For BaSrNiWO6 (F-43m), the question is which strain along [001] under uniaxial stress gives a uniaxial stress of −1.414 GPa, to within 0.300 GPa. It is answered with r2SCAN calculations in VASP. The available settings are limited to -1.6, -0.8, +0.8 and +1.6 %.

A first run at +1.6 % yields 2.636 GPa. So far the value is too high. It is known that more stretching needs more tensile stress. Accordingly, +0.8 % is tried next and gives 1.376 GPa.

From the last two runs, a linear estimate places the target at roughly −0.97 %. The run at −0.8 %, the nearest setting, yields −1.509 GPa. That is close enough to −1.414 GPa, and the search finishes here.